The question here is at which share of Ga replaced by In the formation energy of Ga5As3P2 (Imm2) reaches -0.231 eV/atom, within 0.008 eV/atom. We answer it with PBE+D3(BJ) calculations in CP2K 2026.2. The available settings are limited to 0, 40, 60, 80 and 100 %.

The first calculation is done at 40 %. It comes out at -0.277 eV/atom.

Too low so far. To see which way the value moves, we make a second run at 60 %, which gives -0.235 eV/atom. This lies within the tolerance around the target of -0.231 eV/atom, and the search stops after two runs.